Which of 13 crystals that contain aluminium has a minimum direct gap of 4.21 eV within 0.09 eV is determined by r2SCAN+D3(BJ) calculations in VASP 6.6.1, one candidate at a time. All structures had been relaxed with PBEsol before these calculations.

The mean atomic mass of each candidate is already known:

| candidate | structure | mean atomic mass (u) |
|---|---|---|
| LaAlO3 | cubic perovskite | 42.8 |
| Al2GaSbP2 | Cm | 51.2 |
| Al3In2As4P | Imm2 | 64.1 |
| AlIn3N4 | R3m | 53.4 |
| Al3GaSb4 | R3m | 79.7 |
| La3Al3N2O6 | Cm | 44.4 |
| Al2InSbAs2 | Imm2 | 73.4 |
| Al3As2P | P3m1 | 43.6 |
| Al6As5P | Cm | 47.3 |
| AlInAsP | P3m1 | 61.9 |
| AlGa4Sb5 | I-4 | 91.5 |
| Al3Sb2As | I-4m2 | 66.6 |
| GaAlSb2 | Pmc2_1 | 85.1 |

For crystals that contain aluminium, earlier results show that a higher mean atomic mass mostly goes with a smaller minimum direct gap, and the choice of candidates follows this.

First, AlGa4Sb5 is calculated: 0.77 eV. This is too low, so a crystal with a lower mean atomic mass is next: Al3As2P, at 43.6 u. It gives 2.71 eV. Too low, so we move to a lower mean atomic mass: LaAlO3, with 42.8 u, gives 4.15 eV. This is within tolerance of the target, 4.21 eV, so this crystal is the one sought. The search took three runs.